Calculations at the r2SCAN+rVV10 level with VASP were used to find the shear strain between [0001] and [1-100] for which the mean nearest-neighbour distance of Al3Sb2As (P3m1) equals 2.552 Å to within 0.001 Å. The available settings are restricted to 0, +1.5, +3 and +4.5 %.

A first run at +1.5 % gave 2.557 Å. The first result is above the target, so a second point at 0 % was calculated to find the direction of change. A value of 2.560 Å was obtained. Linear estimation from the last two runs gives approximately +4.0 %. The calculation was therefore performed at +4.5 %, the nearest setting available, and gave 2.551 Å. Agreement within the tolerance was thereby reached after three runs, and the search was ended.